One at a time, 8 crystals that contain copper are examined with rev-vdW-DF2 in VASP to find a crystal whose mean nearest-neighbour distance comes to 2.639 Å, within 0.020 Å.

The mean atomic mass is already known for each candidate and is listed in the following table.

```
candidate          mean atomic mass (u)
CuBiNF (P3m1)                      76.4
CuAgB2C2 (P-3m1)                   36.2
CuBiHN (R3m)                       71.9
CuS (rock salt)                    47.8
CuGe2Sn3O6 (P4mm)                  55.1
CuW (CsCl type)                   123.7
CuSnS2 (P4mm)                      61.6
InCuBi (I4mm)                     129.1
```

For crystals that contain copper, earlier work suggests a general tendency: where the mean atomic mass is higher, the mean nearest-neighbour distance is mostly larger as well. The search makes use of this.

The first calculation, for CuAgB2C2, yields 1.914 Å.

The last result lies below the target, which points to a crystal with a higher mean atomic mass. CuW, at 123.7 u, produces 2.616 Å.

The target should lie near a mean atomic mass of 126.6 u, by a straight line through the last two results. InCuBi has 129.1 u, the nearest value left. The calculation gives 2.906 Å.

The search ends without a candidate to propose. Its guiding rule and the values computed so far narrow the mean atomic mass of the desired crystal to the range from 123.7 u to 129.1 u, and no candidate left untried falls inside it. Of the crystals examined, CuW came closest, at 2.616 Å.